The task is to find, among 14 iron-doped crystals, a crystal whose substitution energy is 2.38 eV within 0.08 eV. I run MACE-MPA-0+D3(BJ) in MACE 0.3.16 for one candidate after another.

Earlier calculations give the change in volume per atom for each candidate, as listed here.

| candidate | crystal structure | defect | change in volume (%) |
|---|---|---|---|
| IrSi | P2_13 | Fe-doped, cell of 32 atoms | -0.88 |
| Mo4Te3Se2S3 | P3m1 | Fe-doped, cell of 36 atoms | -0.46 |
| Ga3Te2Se | C2/m | Fe-doped, cell of 36 atoms | -0.07 |
| Al2Ga3As5 | R3m | Fe-doped, cell of 30 atoms | -0.83 |
| MoS2 | P6_3/mmc | Fe-doped, cell of 24 atoms | 0.11 |
| WMo3S8 | Pmm2 | Fe-doped, cell of 24 atoms | 0.40 |
| WMoSe2S2 | P3m1 | Fe-doped, cell of 24 atoms | -0.25 |
| W2SeS3 | P3m1 | Fe-doped, +1% biaxial strain in the (0001) plane, cell of 24 atoms | -0.77 |
| Ga3In2As4P | R3m | Fe-doped, cell of 30 atoms | -0.92 |
| Al2Ru | Fddd | Fe-doped, cell of 48 atoms | -0.37 |
| Co8Si7Ge | R3 | Fe-doped, cell of 32 atoms | -0.15 |
| W4Se7S | P3m1 | Fe-doped, cell of 36 atoms | -0.37 |
| Ga4Te3S | Cm | Fe-doped, cell of 32 atoms | 0.03 |
| WMo2S6 | Cm | Fe-doped, cell of 27 atoms | -0.10 |

I choose the candidates using a trend from earlier results: among iron-doped crystals, the substitution energy is mostly higher where the change in volume per atom is larger.

For Fe-doped W4Se7S, the first candidate, I get a substitution energy of 1.31 eV. The result is below the target. I therefore choose Fe-doped MoS2, with a larger change in volume per atom of 0.11 %, and get 2.36 eV. So this crystal is the one I wanted, and I stop here.